### Volume per atom of CSO (R3m) as a function of pressure

For CSO (R3m), the volume per atom should be 17.3 Å³, within 0.3 Å³. Which pressure gives this? HSE06+D3 calculations in VASP are used to find out. We can run the calculation at 0, 1.5, 3 and 4.5 GPa only.

We begin at 0 GPa and get 22.9 Å³. The current value is too high. Physics tells us that pressure lowers the volume per atom. This points to 1.5 GPa, which gives 19.1 Å³. The last step helped, but more is needed. So the next run is at 4.5 GPa. It gives 16.4 Å³. A straight line through the last two runs reaches the target at about 3.5 GPa. The nearest available setting is 3 GPa. It gives 17.4 Å³. This is within the tolerance of the target value. We stop here after four runs.